Tuning the band gap of SiC (zinc blende) through the thickness of a hydrogen-capped film with (110) faces

The aim of this part of the work was to locate the thickness of a hydrogen-capped film with (110) faces for which the band gap of SiC (zinc blende) equals 2.461 eV within a tolerance of 0.040 eV. The calculations were carried out with PBE in VASP 6.6.1. Since runs are possible only at 6.2, 9.3, 12.4 and 15.5 Å, the answer is restricted to these values.

An initial calculation at 9.3 Å yields 2.027 eV. With the value below the target and only one run available, we probed the dependence with a calculation at 6.2 Å, which gives 2.458 eV. The result is thus within the tolerance, and the search concluded after two runs in total.